We're looking among 11 crystals of space group I4/mcm that contain tellurium for one with a formation energy of −0.35 eV/atom, to within 0.03 eV/atom. We work through them one by one, using r2SCAN in VASP.

The table below collects the mean nearest-neighbour distance of the candidates, as found in earlier calculations.

```
candidate  mean nearest-neighbour distance (Å)
AlGaTe2                                  2.819
K4PbTe3                                  3.285
GaCuTe2                                  2.798
GaInTe2                                  2.838
AlTlTe2                                  2.842
InTe                                     3.025
CdPbTe2                                  3.030
Tl4PbTe3                                 3.224
LiGaTe2                                  2.829
KInTe2                                   3.049
GaAgTe2                                  2.811
```

Earlier results for crystals of space group I4/mcm that contain tellurium show that those with a larger mean nearest-neighbour distance mostly have a lower formation energy. We can use that to guide the choice.

We start with CdPbTe2, and its formation energy comes out at −0.39 eV/atom. This is too low. A crystal with a smaller mean nearest-neighbour distance is next. This is InTe, with a mean nearest-neighbour distance of 3.025 Å. It gives −0.39 eV/atom. Since the result is below the target, we pick GaInTe2 with its smaller mean nearest-neighbour distance of 2.838 Å. That gives −0.36 eV/atom. This one meets the target of −0.35 eV/atom within the tolerance, which makes it the crystal we were after.